### Which share of As replaced by P gives ZnSnAs2 (I-42d) the wanted lattice parameter a

At which share of As replaced by P does the lattice parameter a of ZnSnAs2 (I-42d) reach 5.627 Å, within 0.010 Å? We answer this with PBEsol calculations in the unnamed plane-wave code. Our setup supports runs at 0, 25, 50, 75 and 100 % only.

At 25 %, the first calculation yields 5.783 Å. To find the direction after a result above the target, we run at 50 % and obtain 5.731 Å. From a linear estimate on the last two points, the target lies at about 100 %. The run at the nearest setting, 100 %, gives 5.622 Å. That is within the tolerance, which ends the search after three runs.